Among 9 sheets that contain selenium, we look for a crystal whose electron affinity equals 3.9 eV within 0.1 eV. Each candidate is calculated in turn with r2SCAN+D3(BJ) in VASP. Before these calculations, the crystal structures are relaxed with PBE+D3(BJ).

Earlier calculations report the band gap of all candidates, and the table below summarises these values.

| candidate | form | band gap (eV) |
|---|---|---|
| Sn3Se2S4 | 2 layers | 1.18 |
| GeSn3Se8 | single layer | 0.65 |
| InBiSe3 | 2 layers | 0.74 |
| Sb4Se3S3 | 2 layers | 1.13 |
| P2Se3 | 2 layers | 1.87 |
| SnSe2 | single layer | 1.04 |
| SnSeS | single layer | 1.22 |
| GaSe | 4 layers | 1.58 |
| Sb4Te4SeS | single layer | 0.92 |

In earlier results for sheets that contain selenium, the electron affinity is mostly smaller where the band gap is larger. This guides which candidate we examine next.

1. Starting with InBiSe3, we find an electron affinity of 5.2 eV.
2. Since the result is too high, the next candidate has a larger band gap. For GaSe (1.58 eV), we obtain 3.9 eV.

With this result, the search finds the crystal that matches the target of 3.9 eV.